For Ga2In2TeSe3 (P3m1), the biaxial strain in the (0001) plane giving a mean nearest-neighbour distance of 2.622 Å, with a tolerance of 0.001 Å, was searched for. The calculations were carried out at the PET-OMat-S+D3(BJ) level using UPET. No runs can be carried out except at 0, +0.5, +1 and +1.5 %.

The search was started at +1 %. The result was 2.618 Å.

So far the result is too low. It is known that stretching a crystal usually moves its atoms apart. Accordingly, +1.5 % is chosen as the next setting, and 2.622 Å is obtained.

This lies within the tolerance, and the search is ended.